### Mean nearest-neighbour distance of NaBr (rock salt) as a function of biaxial strain in the (001) plane

The question is at which biaxial strain in the (001) plane the mean nearest-neighbour distance of NaBr (rock salt) reaches 2.9772 Å, within 0.0030 Å. We answer it with PET-OMat-S calculations in UPET. Keep in mind that the calculations are available at 0, +1.5, +3 and +4.5 % and at no other settings.

We start at 0 %. This gives 3.0183 Å. Starting from an extreme setting, the first result was too high. Settings on that side are exhausted by definition, so we move inward to +3 %. The result there is 2.9756 Å. This falls inside the tolerance, so no further runs are needed. In total the search took two runs. By interpolation between the runs, the value would hit 2.9772 Å exactly at roughly +2.89 %.